Searching crystals that contain gallium for a wanted effective electron mass

In this part we want to find which of 10 crystals that contain gallium has an effective electron mass of 0.094 mₑ, within 0.010 mₑ. The effective electron mass is calculated for one candidate at a time with PBE in VASP. Here are the band gaps of all the candidates, as found in earlier calculations.

```
candidate,band gap (eV)
AlGa2As2P (I-4m2),1.073
Ca6GaN5 (P6_3/mcm),0.812
Al4GaAs5 (I-4),1.442
ScAlGa4In2O12 (P1),1.760
Al3GaS6 (R3),1.860
LiGaC (P6_3/mmc),1.092
Al2Ga3SbAs4 (Imm2),0.371
Ga2InAsP2 (Imm2),0.468
GaAgSeS (Pc),0.478
LuGaAg2O4 (C2/m),1.043
```

Among crystals that contain gallium, earlier results show that a larger effective electron mass is mostly found where the band gap is larger. This guided our choice. We started with ScAlGa4In2O12, which gives 0.248 mₑ. The result is too high. Al4GaAs5, with a band gap of 1.442 eV, is a candidate with a smaller band gap, and it gives 0.090 mₑ. This crystal fits the target of 0.094 mₑ, and the search ends after two runs.